We search 13 platinum-doped crystals for a substitution energy of 0.837 eV, within 0.200 eV, calculating one candidate at a time with HSE06 in the unnamed plane-wave code. From earlier calculations, the distance to the site's neighbours of each candidate is already known, and the values are listed below.

| candidate | crystal structure | defect | mean distance to neighbours (Å) |
|---|---|---|---|
| CuPN2 | I-42d | Pt-doped, cell of 32 atoms | 2.1866 |
| AlRh | CsCl type | Pt-doped, cell of 32 atoms | 2.6106 |
| Ni2SiO4 | spinel | Pt-doped, cell of 28 atoms | 2.2208 |
| GeO2 | P4_2/mnm | Pt-doped, cell of 24 atoms | 1.9672 |
| MnFe2O4 | spinel | Pt-doped, cell of 28 atoms | 2.0115 |
| AuSn | NiAs type | Pt-doped, cell of 32 atoms | 2.7865 |
| NiSi2 | fluorite | Pt-doped, cell of 48 atoms | 2.5648 |
| ZnS | wurtzite | Pt-doped, cell of 36 atoms | 2.3958 |
| IrSn2 | fluorite | Pt-doped, cell of 24 atoms | 2.7837 |
| Al6CoRh2Ru3 | Cmmm | Pt-doped, cell of 48 atoms | 2.6313 |
| AlPd | CsCl type | Pt-doped, cell of 32 atoms | 2.6427 |
| CdSiP2 | I-42d | Pt-doped, cell of 40 atoms | 2.3632 |
| Ga5Ni | I4/mcm | Pt-doped, cell of 24 atoms | 2.6522 |

Earlier results for platinum-doped crystals show that those with a larger distance to the site's neighbours mostly have a lower substitution energy, and we use this to guide the choice of the next candidate.

The first candidate is Pt-doped IrSn2, whose substitution energy comes out at -0.687 eV. Since the result is below the target, we turn to a crystal with a smaller distance to the site's neighbours, namely Pt-doped AlRh (2.6106 Å). It gives 0.820 eV. This is the crystal we were looking for, so the search ends here after two runs.